# Finding the share of Hf replaced by Zr that gives BaSrHf2O6 (Cmcm) a chosen volume per atom

We want the volume per atom of BaSrHf2O6 (Cmcm) to come to 14.580 Å³, within 0.020 Å³, and ask which share of Hf replaced by Zr achieves this. The answer comes from PBE calculations in VASP 6.6.1. Only the settings 0, 25, 50, 75 and 100 % are open to calculation, and no values in between can be tried.

The first run, at 50 %, gives 14.498 Å³. This is too low, and a single run does not tell us which way to go. A second run at 75 % gives 14.576 Å³. That is close enough to the target of 14.580 Å³, so we stop.